To find out at which biaxial strain in the (100) plane the strain normal to the plane of Al2GaP3 (I-4m2) equals -0.6 % within 0.1 %, a series of LDA runs was made in GPAW 26.7.0. The available runs cover -2, -1, +1 and +2 %, and nothing in between or beyond.

The search begins at -1 %, with a result of 0.7 %.

The value so far is too high. Since a crystal that is stretched in a plane usually gets thinner across it, the next setting to try is +1 %, which gives -0.6 %. This lands within the tolerance around the target of -0.6 %, so no further runs are needed.